## Finding the share of Ta replaced by Nb that gives TiTaC2 (P2/m) a set density

At which share of Ta replaced by Nb does the density of TiTaC2 (P2/m) come to 9.83 g/cm³, within 0.20 g/cm³? We find out with r2SCAN in VASP. Our data set gives results at 0, 33.3, 66.7 and 100 % only.

At 100 % the calculation gives 6.38 g/cm³.
With the first run placed at the extreme end of the range and its result too low, the search could only move in one direction. 33.3 % was therefore tried next, giving 8.67 g/cm³.
The value moves toward the target but stops short. We push on to 0 %. This gives 9.82 g/cm³.
That is close enough to 9.83 g/cm³, and we stop here after three runs.

For reference, the table collects all runs in order.

| share replaced (%) | density (g/cm³) |
|---|---|
| 100 | 6.38 |
| 33.3 | 8.67 |
| 0 | 9.82 |